**Share of Cu replaced by Ag as a control on the bulk modulus of CuI (zinc blende)**

The task was to find the share of Cu replaced by Ag that brought the bulk modulus of CuI (zinc blende) to 49.03 GPa, within 0.80 GPa. Calculations were done with PET-OMAD-S in UPET 0.3.1. Only the settings 0, 25, 50, 75 and 100 % were accessible to the calculations.

We started at 25 %, which gave 43.53 GPa. The value was below the target, and the direction was not yet known, so we tried 0 % next. This gave 48.81 GPa. The value was within the tolerance, which ended the search.